The question addressed here is at which pressure the volume per atom of Si2CO6 (C2) reaches 9.743 Å³, within 0.050 Å³, and it is answered by MACE-MPA-0 calculations in MACE 0.3.16. Calculations are available only at 0, 2.5, 5 and 10 GPa, so the answer can be given only in terms of these settings.

The search begins at 0 GPa, where the calculation yields 10.722 Å³.

It is established that pressure lowers the volume per atom. As the value found up to this point is too high, the search continued at 5 GPa, where the calculation gave 10.189 Å³.

Drawing a straight line through the two most recent runs places the target at roughly 9.2 GPa, so the next run is made at the nearest available setting, 10 GPa, and gives 9.746 Å³.

With this value inside the tolerance, the search is complete, having taken three runs in total.